## Finding the biaxial strain in the (100) plane that gives Fe4Co3Ni (I4/mmm) a chosen strain normal to the plane

At which biaxial strain in the (100) plane does the strain normal to the plane of Fe4Co3Ni (I4/mmm) come to 1.0 %? The tolerance is 0.2 %. To answer this, I ran PBE calculations in the unnamed plane-wave code. The set of possible settings is -2.4, -1.2, +1.2 and +2.4 %, and no others can be run.

The first run, at +2.4 %, gives -1.9 %.

So far the result is too low. Since a crystal that is stretched in a plane usually gets thinner across it, the next setting should be -1.2 %. The run with -1.2 % gives 0.9 %. This is within the tolerance. The search is complete.